The aim here is to find the pressure at which Li2TaNbO6 (R-3) has a band gap of 2.881 eV, within 0.010 eV. The band gap was calculated with PBE in VASP. Runs could be performed only at 0, 3, 6, 9 and 12 GPa.

Starting at 0 GPa, we obtain 2.791 eV. Because the first run was made at an extreme setting and its value came out too low, the search can move in one direction only. With 6 GPa, the result is 2.910 eV.

Now the target is enclosed by the runs at 0 GPa and 6 GPa, and the next run is placed between them, at 3 GPa. It gives 2.853 eV. No available setting meets the tolerance. The results for 3 GPa and 6 GPa, which are neighbours, bracket the target of 2.881 eV, and of the two, 3 GPa comes closest with 2.853 eV. Linear interpolation puts the target at about 4.5 GPa.